**Finding the biaxial strain in the (100) plane that gives LiTaO3 (Cmcm) the wanted mean nearest-neighbour distance**

Question: at which biaxial strain in the (100) plane does LiTaO3 (Cmcm) reach a mean nearest-neighbour distance of 1.882 Å, to within 0.002 Å? The answer comes from PBEsol calculations run in VASP. The available runs cover -3, -2, -1 and 0 %, and nothing in between or beyond.

A first calculation at 0 % comes out at 1.903 Å. So far the result is too high. We know that stretching a crystal usually moves its atoms apart, so the search moves to -1 %. That run gives 1.893 Å. A straight line through the last two runs reaches the target at about -2.1 %. The nearest available setting is -2 %, which gives 1.883 Å. That is within the tolerance, so the search stops here.